## Searching crystals of four elements for a target maximum zone-centre phonon frequency without LO shift

I looked for a crystal among 11 crystals of four elements with a maximum zone-centre phonon frequency without LO shift of 321.94 cm⁻¹, give or take 20.00 cm⁻¹. Each candidate was calculated in turn with PBE+D3(BJ) in CP2K 2026.2.

Known mean atomic mass of the candidates:

| candidate | mean atomic mass (u) |
|---|---|
| RbPbIBr2 (P4/mmm) | 115.88 |
| Al3InSbAs3 (Ima2) | 67.79 |
| CdHgPCl (Pmm2) | 94.86 |
| RbTlSn2I6 (P4/mmm) | 128.87 |
| Al2GaAsN2 (P3m1) | 37.77 |
| HgPbTeSe (R3m) | 153.59 |
| BaBiSe2Br (I4mm) | 116.83 |
| Ga2In2Sb3As (R3m) | 101.16 |
| CdSnBiP (R3m) | 117.77 |
| GaCu2BSe4 (I-4) | 65.44 |
| AlInSbP (P3m1) | 73.63 |

Earlier results for crystals of four elements show that those with a higher mean atomic mass mostly have a lower maximum zone-centre phonon frequency without LO shift. I used this to guide the choice.

First candidate: RbPbIBr2, with 106.48 cm⁻¹.

Since the result is below the target, I picked AlInSbP, with a lower mean atomic mass of 73.63 u. Its result is 408.90 cm⁻¹.

A straight line through the last two results puts the target at a mean atomic mass of about 85.78 u. The nearest candidate left is CdHgPCl (94.86 u), and it gives 371.84 cm⁻¹.

Since the result is above the target, I picked Ga2In2Sb3As, with a higher mean atomic mass of 101.16 u. Its result is 241.42 cm⁻¹.

After four runs, the search ends without a match. Going by the results so far and the rule I used to pick candidates, the crystal I am after should have a mean atomic mass between 94.86 u and 101.16 u, but none of the untried candidates falls in that range. The closest I got was CdHgPCl, at 371.84 cm⁻¹.